### Tuning the volume per atom of Li2BrCl (P3m1) through the biaxial strain in the (0001) plane

To find the biaxial strain in the (0001) plane at which Li2BrCl (P3m1) attains a volume per atom of 22.649 Å³, within 0.030 Å³, we performed a series of PBEsol calculations with the unnamed code. Since runs are possible only at -1, 0, +1 and +2 %, the answer is restricted to these values.

An initial calculation at 0 % yields 22.273 Å³.

It is known that stretching a crystal usually gives it more volume. As the current result was too low, this pointed to +2 % as the next setting, and the run there gave 22.631 Å³. This value lies within the tolerance, so the search was complete after two runs.